For Ga5InAs3P3 (P3m1), the goal is a band gap of 0.370 eV, with a tolerance of 0.020 eV. The setting to vary is the pressure, and each run is an LDA calculation in PySCF 2.15.1. The structures themselves come from an earlier relaxation with PBE. The available runs cover 0, 1.5, 3 and 4.5 GPa and nothing in between.

Starting from 0 GPa, the calculation gives 0.225 eV. The search began at one boundary of the settings, where the value proved too low. Moving to the only side left, it tries 3 GPa and finds 0.493 eV. The last two results, joined by a straight line, suggest about 1.6 GPa. At 1.5 GPa, the nearest setting on offer, the value is 0.365 eV. The value meets the target of 0.370 eV within the tolerance. The search is complete after three runs.